Tuning the density of AlCuAg2 (P4/mmm) by pressure

Target: a density of 9.0 g/cm³ for AlCuAg2 (P4/mmm), within 0.1 g/cm³. Calculations with PBEsol in SIESTA search over pressure. Available settings for runs: 0, 4, 8 and 16 GPa, and none in between.

At 0 GPa, the result is 8.5 g/cm³.

The current value is too low. As pressure raises the density, the search steps to 8 GPa and obtains 9.0 g/cm³.

This is within tolerance of the target, 9.0 g/cm³, and the search ends after two runs.